# Searching among crystals that contain nitrogen for a wanted band gap

There are 14 crystals that contain nitrogen to choose from. The target is a band gap of 2.095 eV, with a tolerance of 0.200 eV. The candidates are calculated one after another with GLLB-SC in GPAW. The atomic positions and cells were relaxed with PBE beforehand. The following table gives the mean atomic mass of each candidate, which is already known.

```
candidate	mean atomic mass (u)
ScBN2 (Pna2_1)	20.95
AlGa2N3 (Imm2)	34.74
Ti2N2O (Cc)	27.95
Si2GeN4 (I-42d)	26.40
Ge3Sn3N8 (P-6)	49.01
Ga6P5N (C222)	48.93
GeSnN2 (Ima2)	54.84
SiC5N8 (I-4)	14.30
Ge5SnN8 (R-3m)	42.42
ScAlN2 (P3m1)	24.99
SiGeN2O (P2_1)	28.95
Sc2GaN3 (C2/m)	33.61
Si2Ge3SnN8 (P1)	36.06
Hf3N4 (Fd-3m)	84.50
```

We use a trend to guide the search. For crystals that contain nitrogen, earlier results link a higher mean atomic mass to a smaller band gap in most cases. The first candidate is Ge3Sn3N8. Its band gap comes out as 1.679 eV. Since the value is too low, the search moves to a lower mean atomic mass. The next candidate is Ga6P5N, with 48.93 u. It gives 1.474 eV. The result for Ga6P5N moved away from the target, against the rule of thumb. So the mean atomic mass is not all that counts. The search continues. Since the value is too low, the search moves to a lower mean atomic mass. The next candidate is Ge5SnN8, with 42.42 u. It gives 1.983 eV. The target of 2.095 eV is met within the tolerance. The search over crystals took three runs.